Among 12 crystals of three elements, an effective electron mass of 0.116 mₑ, within 0.020 mₑ, is sought. Each candidate is calculated in turn with r2SCAN in the unnamed code. The crystal structures had been relaxed with PBEsol before these calculations. For each candidate, the minimum direct gap from earlier calculations is:

<table>
<tr><th>candidate</th><th>structure</th><th>minimum direct gap (eV)</th></tr>
<tr><td>Sn2CN4</td><td>Pm</td><td>0.406</td></tr>
<tr><td>GaIn6P7</td><td>R3m</td><td>0.897</td></tr>
<tr><td>Li3Ag2F5</td><td>Immm</td><td>1.675</td></tr>
<tr><td>SnSiO4</td><td>P2</td><td>2.838</td></tr>
<tr><td>Ge2CO6</td><td>C2</td><td>4.501</td></tr>
<tr><td>CuAgBr2</td><td>R-3m</td><td>0.723</td></tr>
<tr><td>AlCuSe2</td><td>R-3m</td><td>2.126</td></tr>
<tr><td>Sr2ZnH6</td><td>I4/mmm</td><td>3.052</td></tr>
<tr><td>Mg3Zn2O5</td><td>R-3m</td><td>3.121</td></tr>
<tr><td>Cu4PbP10</td><td>R3m</td><td>1.065</td></tr>
<tr><td>Zn2TeSe</td><td>P2</td><td>1.059</td></tr>
<tr><td>LuGaO3</td><td>C2/m</td><td>3.440</td></tr>
</table>

Earlier results for crystals of three elements show that a larger minimum direct gap mostly goes with a larger effective electron mass. This guides the choice of candidates.

1. The first candidate is Sr2ZnH6, with an effective electron mass of 0.434 mₑ.
2. The value lies above the target, so Zn2TeSe is chosen for its smaller minimum direct gap, 1.059 eV. It yields 0.105 mₑ.

This meets the target within the tolerance, so the search ends here with this crystal.